## Finding the pressure that gives Se (P3_221) a target change in volume per atom

At which pressure does the change in volume per atom of Se (P3_221) reach −13.47 %, within 0.40 %? Calculations with PBE+D3(BJ) in VASP answer this. Calculations are available only at the following settings: 1.5, 3, 4.5 and 6 GPa.

A first calculation at 3 GPa yields −8.64 %. This is too high, and one run does not show which way to go. A second run at 6 GPa gives −13.53 %. The search is complete, since the result now meets the target of −13.47 % within the tolerance. It used two runs.